Our goal is a crystal with a minimum direct gap of 0.40 eV, allowing 0.10 eV either way. There are 10 crystals that contain silver to choose from, and each calculation, done with TASK in GPAW 26.7.0, covers one of them. The structures used here were relaxed beforehand with r2SCAN.

For every candidate the mean atomic mass is already known. Here it is:

| candidate | structure | mean atomic mass (u) |
|---|---|---|
| Ag2S | Cmcm | 82.60 |
| AgSbO3 | R-3 | 55.53 |
| CdCuAgSnSe4 | I-4 | 89.80 |
| AlAgSe2 | I-42d | 73.20 |
| Ca2AgSb | Heusler | 77.45 |
| AlAgO2 | R-3m | 41.71 |
| MgAg2SnS4 | I-42m | 60.87 |
| AgNbO3 | R-3 | 49.75 |
| Ag2Te | Cmcm | 114.45 |
| LiScAg2Cl6 | Fm-3m | 48.03 |

Earlier results for crystals that contain silver show that those with a higher mean atomic mass mostly have a smaller minimum direct gap. We use this to guide the choice. As a first try we take AgNbO3. The calculated minimum direct gap is 3.30 eV. That's above the target. Next is CdCuAgSnSe4, whose mean atomic mass is higher at 89.80 u, and it gives 0.37 eV. That matches the target of 0.40 eV, so the search ends with this crystal.